The search covers 11 crystals of space group P3m1 that contain nitrogen, with the goal of a shear modulus of 123 GPa to within 5 GPa. Candidates are calculated one by one with PET-OMAD-S as implemented in UPET 0.3.1. The following table summarizes the volume per atom of the candidates, as obtained in earlier calculations.

| candidate | volume per atom (Å³) |
|---|---|
| ZrNbCN | 11.4 |
| HfTiRuN3 | 10.0 |
| ZrMoN2 | 10.9 |
| Y3Sc2AlN6 | 12.2 |
| TaWMo3N5 | 10.1 |
| AlB5N6 | 6.6 |
| ZrNb3Mo2N6 | 10.6 |
| ScGa2In3N6 | 13.9 |
| ZrHf2C2N | 12.1 |
| Nb2MoCN2 | 10.5 |
| AlGa3P2N2 | 15.5 |

The choice is guided by earlier results for crystals of space group P3m1 that contain nitrogen, in which a larger volume per atom was mostly accompanied by a lower shear modulus. For the first candidate, TaWMo3N5, the calculated shear modulus is 135 GPa. Since the result is above the target, a crystal with a larger volume per atom is chosen next. This is ZrNb3Mo2N6, whose volume per atom is 10.6 Å³, and its result is 185 GPa. Contrary to the rule of thumb, ZrNb3Mo2N6 gives a value further from the target. This shows that the volume per atom does not decide the outcome alone, and the search goes on. Because the last result is too high, the search moves to a crystal with a larger volume per atom, namely ScGa2In3N6 (13.9 Å³). The result is 56 GPa. The last two results, joined by a straight line, indicate a volume per atom of about 12.2 Å³. The next candidate is therefore Y3Sc2AlN6, whose volume per atom of 12.2 Å³ is closest, and the calculation gives 120 GPa. That result is within the tolerance, so this is the crystal that was sought.